We want the strain along [010] under uniaxial stress at which the uniaxial stress of Ta2Nb4AsP5 (Cm) reaches 3.359 GPa, within 0.500 GPa, and we find it with r2SCAN calculations in VASP. The runs are limited to -2, -1, +1 and +2 %, and nothing in between.

We start at +1 % and get 2.197 GPa.

Right now we are too low. Here the physics helps: more stretching needs more tensile stress. That points us to +2 %, which gives 4.832 GPa.

Between +1 % and +2 % there is no other setting, and the target of 3.359 GPa lies between their results. Neither is within the tolerance, so we report the closer one, +1 %, with 2.197 GPa. Linear interpolation puts the target at about +1.4 %.